We now ask at which biaxial strain in the (010) plane the mean nearest-neighbour distance of TaNbCN (Pmm2) reaches 2.2541 Å, to within 0.0020 Å, and we answer this with calculations using PBE in VASP. Here the choice is limited: a run can be performed at -1.2, 0, +1.2 and +2.4 %, and at no other setting.

Our first run is made at +2.4 % and returns 2.2675 Å. We know that stretching a crystal usually moves its atoms apart. With the current value too high, this points us toward +1.2 %, and the run there gives 2.2533 Å. This meets the target of 2.2541 Å within the tolerance, which brings the search to an end. If we interpolate between the runs, the value of exactly 2.2541 Å corresponds to about +1.27 %.